**Locating a prescribed work function among films that contain tin**

A search was undertaken among 15 films that contain tin for a work function of 6.65 eV, within 0.02 eV. Candidates are treated individually, with PBEsol in the unnamed plane-wave code.

Earlier calculations give the following values of the mean nearest-neighbour distance for the candidates.

| candidate | crystal structure | film | mean nearest-neighbour distance (Å) |
|---|---|---|---|
| SiSn2Pb(11-20) | R3m | 4.5 Å | 2.7620 |
| PtSn4(001) | Ccce | 6.4 Å | 2.6438 |
| Ge3Sn3F2(10-10) | – | 11 Å, H-capped, F at the surface | 2.2033 |
| InCu2Ag2Sn(001) | – | 13 Å, In at the surface | 2.6841 |
| Ni3Sn(100) | Pmmn | 4.2 Å | 2.4845 |
| Cu2AgSn(100) | Pmn2_1 | 4.4 Å | 2.6127 |
| Mn5Al3Co10Sn2(110) | – | 10 Å, Sn at the surface | 2.4096 |
| GaSn2Bi3(001) | – | 10 Å, Ga at the surface | 2.9477 |
| SiGe3SnPb2C(010) | Amm2 | 16.6 Å | 2.3525 |
| NiIrSn4(101) | P4/mmm | 10.9 Å | 2.6768 |
| Al2Cu2Sn(010) | – | 9 Å, Sn at the surface | 2.5509 |
| Ge2SnPb2C(100) | I-4m2 | 8.3 Å | 2.4808 |
| CoSn2(101) | I4/mcm | 4.1 Å | 2.5954 |
| GaFe6Sn(0001) | – | 8 Å, Ga at the surface | 2.4782 |
| InAuSn(0001) | R-3m | 7.6 Å | 2.8318 |

The choice among the candidates draws on earlier results for films that contain tin, in which those with a larger mean nearest-neighbour distance mostly have a smaller work function. The search started from GaFe6Sn(0001), for which the calculated work function is 4.78 eV. As the value is too low, the search moved to a smaller mean nearest-neighbour distance, taking Ge3Sn3F2(10-10) (2.2033 Å). The outcome was 6.66 eV. This identifies the crystal sought, and no further candidates need to be examined.